Matching a target density of states near the Fermi level within a set of crystals that contain barium

The task is to pick out, from 10 crystals that contain barium, one that has a density of states near the Fermi level of 0.493 states/eV per atom within 0.020 states/eV per atom. We calculate the density of states near the Fermi level for a single candidate at a time with PBE, run in GPAW 26.7.0. We can draw on earlier calculations here, since they give the volume per atom of every candidate. The table that follows summarizes them.

```
candidate   structure  volume per atom (Å³)
BaHfH6           R-3m                 9.251
BaGaNi2Si        I4mm                20.224
BaZrAu2Se4       Imm2                31.815
BaLi2Si          Pmmn                24.903
BaCr2As2       I4/mmm                21.744
Ba2TaPO6       P4/mmm                14.030
Ba2NbBiO6      P4/mmm                16.167
BaCaGa4          Pmmm                26.983
BaCaZn2Ge2      P-6m2                25.226
Ba2TaSnO6      P4/mmm                14.988
```

Earlier work on crystals that contain barium shows a trend that helps here, since a larger volume per atom tends to come with a higher density of states near the Fermi level. Following this trend, we can pick the next candidate more sensibly. The first candidate is Ba2TaPO6, and the calculation gives a density of states near the Fermi level of 0.046 states/eV per atom. This is too low, so we next try a crystal with a larger volume per atom: BaCaGa4, whose volume per atom is 26.983 Å³. It gives 0.495 states/eV per atom. So this is the crystal we were looking for, with a result close enough to 0.493 states/eV per atom. The search took two runs.